Task: find the strain along [010] under uniaxial stress at which Na4AuBiS4 (C2/m) has a volume per atom of 23.989 Å³, give or take 0.020 Å³. Each run uses PET-MAD-S 1.6 in UPET 0.3.1. Bear in mind that the runs are limited to -3.6, -2.4, -1.2 and 0 %.

The first run is at 0 %. It gives 24.465 Å³.

So far the value is too high. Since stretching a crystal usually gives it more volume, the search moves to -1.2 %. The result is 24.310 Å³.

A linear estimate from the last two points puts the target near -3.7 %. We run at -3.6 %, the closest setting on offer, and get 23.998 Å³.

This is within the tolerance, so the search ends.